To find which of 12 crystals of space group F-43m has a volume per atom of 21.5 Å³ within 0.8 Å³, candidates are calculated singly with PBE in VASP 6.6.1. The candidates and their known mean atomic masses are:

```
candidate  mean atomic mass (u)
KZnAl4                       35
Mg2Se                        43
HfS4                         61
NbPO4                        31
Ca2Cu5                       57
SrAl4Bi                      67
Ge6N                         64
Be3Se4                       49
KPrI4                       115
B5N                          11
MoH5                         17
MgSi4N                       25
```

The choice among crystals of space group F-43m is guided by earlier results. Within crystals of space group F-43m, a higher mean atomic mass mostly comes with a larger volume per atom.

The search starts with KPrI4, which gives 42.8 Å³.

This is too high, so a crystal with a lower mean atomic mass is next: Ca2Cu5, at 57 u. It gives 26.0 Å³.

By a straight line through the two latest results, the target lies near a mean atomic mass of 41 u. The nearest remaining candidate is Mg2Se, with 43 u, which gives 25.6 Å³.

The result exceeds the target. NbPO4, whose mean atomic mass is lower at 31 u, follows and gives 9.9 Å³.

Linear estimation places the target at a mean atomic mass near 40 u. Among the candidates left, KZnAl4 lies nearest, at 35 u, and its result is 21.6 Å³.

The search ends with this crystal, which meets the target of 21.5 Å³ after five runs.